## Biaxial strain in the (010) plane as a control on the band gap of Sn2SeS (Pmn2_1)

The aim here is to find the biaxial strain in the (010) plane at which Sn2SeS (Pmn2_1) attains a band gap of 1.125 eV, to within 0.030 eV. The band gap is computed with HSEsol in VASP. Structural relaxation had been carried out beforehand with rev-vdW-DF2, and these structures were used without change. It should be kept in mind that the calculations were restricted to -2, -1, 0, +1 and +2 %.

A first calculation at 0 % gives a value of 0.961 eV. As the result is too low and the direction of change is not yet known, a second calculation at +2 % follows, giving 1.284 eV. Fitting a straight line to the last two results gives an estimate of about +1.0 %. The nearest available choice is +1 %, where the calculation returns 1.144 eV. This meets the target of 1.125 eV within the tolerance, which concludes the search after three runs.